Out of 11 films that contain silicon, we want the one with an electron affinity of 2.8 eV within 0.1 eV. The electron affinity comes from LDA calculations in CP2K 2026.2, done candidate by candidate. We did not relax the structures again here. They come from an earlier relaxation with PBEsol. Before starting, it helps to have the band gap of each candidate at hand. These values come from earlier calculations:

```
candidate,crystal structure,film,band gap (eV)
SiGe2Sn(11-20),P3m1,"4.1 Å, H-capped",2.5
SiGe(11-20),R-3m,"3.9 Å, H-capped",2.1
Mg2SiSnN4(100),I-4,4.7 Å,0.8
Si9C(100),Imm2,3.7 Å,0.8
Si3N4(0001),P6_3/m,5.8 Å,2.5
CsRbSiI5Br(010),Imm2,11.9 Å,0.2
Hg5Si2Ge3S5(11-20),–,"9 Å, Si at the surface",0.5
Si4GeC(11-20),P3m1,3.6 Å,0.6
Si3SnH(100),–,"13 Å, H-capped, H at the surface",0.9
Al2Ga2SiO8(001),C2/m,7.4 Å,1.6
Si4GeSn(010),Imm2,"4.0 Å, H-capped",1.6
```

For films that contain silicon, earlier results show an electron affinity that is mostly smaller where the band gap is larger. We let this guide which candidate to try. Our first calculation is for Si4GeC(11-20): 4.5 eV. To bring the value down we choose a larger band gap: SiGe(11-20) has 2.1 eV and gives 2.7 eV. This is close enough to the target of 2.8 eV, and the search ends with this crystal after two runs.